Using the unnamed code with HSE06, we calculate the minimum direct gap of one candidate at a time until one of the 11 crystals of two elements comes within 0.2 eV of 7.5 eV. Keep in mind that the structures were not relaxed with the same method: the relaxation was done with PBEsol.

The table below lists the mean atomic mass of each candidate, which is already known.

| candidate | mean atomic mass (u) |
|---|---|
| In2O3 (Pnma) | 55.53 |
| SiO2 (P4_12_12) | 20.03 |
| MnF2 (rutile) | 30.98 |
| Sc2O3 (C2/m) | 27.58 |
| HfO2 (P4_2/mnm) | 70.16 |
| SnO2 (rutile) | 50.24 |
| Y2Se3 (P-3m1) | 82.95 |
| Si7Sn (Cm) | 39.41 |
| TiO2 (I4_1/amd) | 26.62 |
| FeF2 (rutile) | 31.28 |
| SiGe3 (P3m1) | 61.49 |

We can use what is known about crystals of two elements. In earlier results, those with a higher mean atomic mass mostly had a smaller minimum direct gap, and we choose the next candidate accordingly.

The first candidate is HfO2, and its minimum direct gap comes out as 5.7 eV.

To bring the result up, we pick a crystal with a lower mean atomic mass, namely In2O3 at 55.53 u. The calculation gives 1.7 eV.

The result for In2O3 moved away from the target, against the rule of thumb. So mean atomic mass is not all that counts, and we carry on with the search. We fell short, so next comes SiO2, whose mean atomic mass of 20.03 u is lower. Its result is 7.4 eV.

That is within the tolerance, so this crystal is the one we wanted.